**Finding the pressure that gives InP (Pm-3n) the right width of the top valence band**

This search looks for the pressure that brings the width of the top valence band of InP (Pm-3n) to 1.25 eV, to within 0.02 eV, using PBEsol in the unnamed plane-wave code. Because runs can only be performed at -2, -1, 0, 0.3, 0.7, 1.5, 3, 5, 7.5 and 10 GPa, the question comes down to choosing among these settings.

At 0 GPa, the opening run comes out at 1.35 eV. That is too high, but a single run does not reveal which way to go, so a second run follows at 0.7 GPa. It gives 1.38 eV.

A linear estimate from the last two runs points to roughly -2.33 GPa, so the next run uses the nearest available setting, -2 GPa, and yields 1.25 eV. This result is close enough to the target of 1.25 eV, and the search stops.